Tuning the density of Co2Ni2Pt (R3m) by changing the biaxial strain in the (11-20) plane

For Co2Ni2Pt (R3m), we looked for the biaxial strain in the (11-20) plane at which the density was 11.237 g/cm³, give or take 0.030 g/cm³. We ran SevenNet-l3i5 in SevenNet at one setting after another. We restricted ourselves to 0, +1.2, +2.4 and +3.6 %, because no calculations could be carried out at any other setting.

We started at 0 % and got 11.841 g/cm³. At this point the value was too high. We knew that stretching a crystal usually lowers its density, so we chose +2.4 % as the next setting, on the side that this pointed to. It gave 11.440 g/cm³. Using a linear estimate from the last two runs, we expected the target at about +3.6 %. The run at +3.6 %, the nearest available setting, gave 11.249 g/cm³. This was within the tolerance, so the search stopped here.